Search among 14 crystals of two elements for a maximum zone-centre phonon frequency without LO shift of 439 cm⁻¹, within 20 cm⁻¹. Each maximum zone-centre phonon frequency without LO shift is calculated separately, with PBE in CP2K.

Candidates and their known mean atomic mass:

| candidate | structure | mean atomic mass (u) |
|---|---|---|
| Ge7Pb | P3m1 | 89.45 |
| SiSn | Pmm2 | 73.40 |
| Bi5Sb3 | R3m | 176.27 |
| SiGe | Pmma | 50.36 |
| TaMo3 | Cu3Au type | 117.20 |
| YAs | rock salt | 81.91 |
| Al4Cd | R-3m | 44.07 |
| Ni3Sn | Fm-3m | 73.70 |
| SiGe7 | P-43m | 67.06 |
| TiO2 | rutile | 26.62 |
| IrRu | P4/mmm | 146.64 |
| LuSi2 | P6/mmm | 77.05 |
| V2C | CdI2 type | 37.96 |
| Al2Ru | I4/mmm | 51.68 |

The choice rests on earlier results for crystals of two elements. In these, the maximum zone-centre phonon frequency without LO shift mostly falls as the mean atomic mass rises.

The first candidate is Bi5Sb3. Its maximum zone-centre phonon frequency without LO shift comes out at 131 cm⁻¹. Too low. Next comes a crystal with a lower mean atomic mass, TaMo3 (117.20 u). Result: 215 cm⁻¹. The result is below the target. So the next pick is SiGe7, with a lower mean atomic mass of 67.06 u. It gives 360 cm⁻¹. A straight line through the last two results puts the target at a mean atomic mass of about 39.74 u. Of the candidates left, V2C comes nearest, at 37.96 u. It gives 674 cm⁻¹. Draw a straight line through the last two results. The target falls at a mean atomic mass of roughly 59.74 u. Next: Al2Ru, with 51.68 u. It gives 436 cm⁻¹. This is the crystal that was sought.